Finding the biaxial strain in the (001) plane that gives Cd2HgTe3 (I-4m2) a desired volume per atom

For Cd2HgTe3 (I-4m2), the biaxial strain in the (001) plane is sought at which its volume per atom comes to 33.787 Å³, within 0.030 Å³, by means of PBEsol calculations performed with VASP 6.6.1. Calculations are available only at -2.4, -1.6, -0.8 and 0 %, so the answer can be given only in terms of these settings.

The first run, at 0 %, gives 34.362 Å³.

The value obtained so far is too high, and since stretching a crystal usually gives it more volume, the next run was placed at -1.6 %, which gave 34.001 Å³.

The last two runs, joined by a straight line, suggest that the target lies at about -2.55 %. The next run therefore uses -2.4 %, the nearest setting available, and gives 33.800 Å³.

With this value inside the tolerance, the search is complete, having taken three runs in total.